Biaxial strain in the (0001) plane as a handle on the mean nearest-neighbour distance of SiGe (P-6m2)

So, for SiGe (P-6m2), we're looking for the biaxial strain in the (0001) plane where the mean nearest-neighbour distance comes out at 2.3978 Å, within 0.0020 Å. Each run is an r2SCAN calculation in the unnamed code. Before guessing, remember that the setting can only be -1.6, -0.8, 0, +0.8 and +1.6 %, because those are the runs we are able to do.

First we try 0 %, which gives 2.3822 Å. So far the result is too low. We know that stretching a crystal usually moves its atoms apart. That points us to +1.6 %, which comes out at 2.3981 Å. That is within the tolerance, so we stop.